Finding the biaxial strain in the (11-20) plane at which LaLuAl2O6 (P-3m1) reaches a target volume per atom

This section asks which biaxial strain in the (11-20) plane gives LaLuAl2O6 (P-3m1) a volume per atom of 12.524 Å³, within 0.010 Å³, and answers it with r2SCAN calculations in VASP 6.6.1. Calculations can be done at 0, +0.75, +1.5 and +2.25 % and at no other setting.

A first calculation at +2.25 % yields 12.596 Å³. It is known that stretching a crystal usually gives it more volume. With the current value too high, the search continues at +0.75 %, which yields 12.447 Å³. A linear estimate from the last two runs puts the target at about +1.53 %. The nearest available setting, +1.5 %, gives 12.519 Å³. The result lies close enough to 12.524 Å³, so the search stops after three runs.

All runs described in this section are collected in the following table in the order they were carried out.

| strain (%) | volume per atom (Å³) |
|---|---|
| 2.25 | 12.596 |
| 0.75 | 12.447 |
| 1.5 | 12.519 |